This search goes through 12 crystals of space group F-43m looking for an effective electron mass of 0.70 mₑ (tolerance 0.02 mₑ). Each candidate is calculated on its own, using GLLB-SC in GPAW. The structures used here were relaxed with PBEsol first.

Each candidate's minimum direct gap is known from previous calculations and listed below.

```
candidate,minimum direct gap (eV)
HfSiO4,9.6
HfSi5N8,5.9
Si4GePbN8,3.2
ZrSiO4,9.1
BaNaZrBiO6,3.4
Si5GeN8,5.8
Si5SnN8,5.8
Si5PbN8,3.6
HfSi4GeN8,4.9
ZrSi5N8,5.9
CsKAgBiBr6,3.4
SiGe5N8,3.8
```

The choice is guided by earlier results for crystals of space group F-43m, where a larger minimum direct gap mostly came with a larger effective electron mass. We started with SiGe5N8. Its effective electron mass comes out at 0.39 mₑ. Too low, so we chose ZrSiO4, with a larger minimum direct gap of 9.1 eV. It gives 0.71 mₑ. That settles it: this is the crystal we were looking for.